Locating a crystal with a given density among crystals of two elements

A density of 4.90 g/cm³ is wanted, within 0.20 g/cm³. The candidates are 10 crystals of two elements. Each is calculated in turn, with PET-OMat-S in UPET 0.3.1. The table below gives the known mean atomic mass of every candidate.

```
candidate	structure	mean atomic mass (u)
CoCu	C2/m	61.24
NaF	rock salt	20.99
CrFe	CsCl type	53.92
MnFe3	R-3m	55.62
SiSn	Pmma	73.40
Nb6W	Fmmm	105.90
W3P	I-42m	145.62
CoNi	WC type	58.81
Mo2C	CdI2 type	67.97
LaMg2	cubic Laves	62.51
```

Among crystals of two elements, a higher mean atomic mass has mostly been found together with a higher density. The choice of candidates is guided by this.

The search begins with MnFe3. It gives 8.26 g/cm³. This is too high. So a crystal with a lower mean atomic mass is taken next: NaF, with 20.99 u. It gives 2.70 g/cm³. The value is too low. The next candidate, CrFe, has a higher mean atomic mass (53.92 u). For it, 7.94 g/cm³ is obtained. The search ends without a match. From the results so far and the search rule, the wanted crystal should have a mean atomic mass between 20.99 u and 53.92 u. No untried candidate falls in this range. The closest result was obtained for NaF, at 2.70 g/cm³.